**Search over pressure for a given lattice parameter b of Si2CO6 (C2)**

At which pressure does the lattice parameter b of Si2CO6 (C2) come to 4.8543 Å, within 0.0080 Å? Calculations with MACE-MPA-0 in MACE are used to answer this. The available settings are limited to 0, 2.5, 5 and 10 GPa.

The search begins at 2.5 GPa, which gives 4.8133 Å.

The next run uses 0 GPa and gives 4.8525 Å. It was chosen because the value so far is too low and pressure usually shortens the lattice parameters.

This is within the tolerance, and the search ends here.